The aim is to locate the biaxial strain in the (0001) plane for which KBiTe2 (R-3m) has a minimum direct gap of 1.148 eV, accurate to 0.006 eV, and unnamed-code calculations at the PBE level serve this purpose. In practice this question can only be addressed at -0.8, 0, +0.8 and +1.6 %, since these are the only settings at which runs are possible.

The search begins at 0 %, where the result is 1.225 eV. Being too high, the value calls for a second run to find the direction, and at -0.8 % this yields 1.262 eV. A straight line through the last two runs reaches the target at about +1.66 %, and the nearest available setting, +1.6 %, gives 1.152 eV. This value is within the tolerance of the target, so no further runs were needed, and the search was complete after three runs.

For reference, the table below lists every run discussed so far, arranged in the sequence in which it was performed.

```json
[
  {"strain (%)": 0, "minimum direct gap (eV)": 1.225},
  {"strain (%)": -0.8, "minimum direct gap (eV)": 1.262},
  {"strain (%)": 1.6, "minimum direct gap (eV)": 1.152}
]
```